# Pressure as a control on the minimum direct gap of Al3GaSb4 (P-43m)

Calculations with PBE+D3 in GPAW serve to locate the pressure at which Al3GaSb4 (P-43m) reaches a minimum direct gap of 0.810 eV, within 0.009 eV. Structures used here come from an earlier relaxation with PBE. Runs are possible at 0, 1.5, 3 and 6 GPa only, so the answer has to be one of these settings.

A first run is made at 6 GPa and gives 0.837 eV. Starting at the edge of the range produced a result that was too high. The search therefore continues on the one remaining side with 3 GPa, for which the calculation gives 0.805 eV. That result lies close enough to 0.810 eV, so no further run is needed. Between the runs, an interpolation places the setting for exactly 0.810 eV near 3.47 GPa.